The task is to find the pressure at which SeS (P2) has a density of 4.440 g/cm³, to within 0.030 g/cm³. The calculations use PBE+D3(BJ) in GPAW. Our choice is restricted to 0, 1.5, 3 and 4.5 GPa, because these are the only settings at which a run can be done.

The first run, at 1.5 GPa, gives 4.203 g/cm³.
So far the result is too low. We know that pressure raises the density, and this tells us which side to move to. The next setting is 4.5 GPa, and it gives 4.590 g/cm³.
The linear estimate from the two latest results is about 3.3 GPa. The closest setting to that is 3 GPa, which gives 4.419 g/cm³.
This matches the target of 4.440 g/cm³ within the tolerance, so the search stops after three runs.